We look among 12 crystals that contain aluminium for one with a minimum direct gap of 1.02 eV, within 0.10 eV. Each candidate is calculated separately with AM05 in Quantum ESPRESSO 7.5. Each crystal structure was first relaxed with PBE, and the calculations started from these geometries. The following table gives the known mean atomic mass of each candidate.

```
candidate           mean atomic mass (u)
NbAlO4 (P-4m2)                        31
Al3In2Sb4As (Imm2)                    87
AlGa3As3P (Amm2)                      61
ScAlO3 (Cm)                           24
LaYAl2O6 (I-42m)                      38
Sc2AlBiO6 (R32)                       42
Al3Ga2Sb4As (Imm2)                    78
ScAlIn2O6 (R3)                        40
GaAl3N4 (P3m1)                        26
AlGa4P5 (I-4m2)                       46
Al2InAs2P (Imm2)                      58
LaYAl2O6 (P-3m1)                      38
```

In earlier work on crystals that contain aluminium, crystals with a higher mean atomic mass mostly had a smaller minimum direct gap. We rely on this trend, within crystals that contain aluminium, to pick the next candidate.

Our first candidate, ScAlO3, gives 4.08 eV. The value exceeds the target. Next is AlGa3As3P, with a higher mean atomic mass, namely 61 u. The calculation gives 0.63 eV. From the last two results, a linear estimate gives a mean atomic mass of about 57 u. Among the crystals not yet calculated, Al2InAs2P is closest with 58 u. Its result is 1.05 eV. That makes it the crystal we set out to find.